This search goes through 9 crystals of space group Immm, calculating one Debye temperature at a time with PET-MAD-S 1.6 in UPET 0.3.1, until one comes within 20 K of 966 K. Here are the candidates with their mean atomic mass, which is known in advance.

| candidate | mean atomic mass (u) |
|---|---|
| Zr4Hf3N7 | 71 |
| Rb2CdI3Cl | 100 |
| Al2CuAg2 | 67 |
| Cd5Se4S | 91 |
| Ba3Al2In2 | 99 |
| Sc3Al2N5 | 26 |
| Sn3Se2S | 91 |
| Ba3Al2Pb2 | 126 |
| MgHfB4 | 41 |

We can narrow the search with a trend seen in earlier results for crystals of space group Immm: those with a higher mean atomic mass mostly have a lower Debye temperature.

The first candidate is Rb2CdI3Cl, with a Debye temperature of 121 K. The value lies below the target. We therefore choose a crystal with a lower mean atomic mass, namely Sc3Al2N5 (26 u), which gives 958 K. This result meets the tolerance, so this crystal is the one we wanted.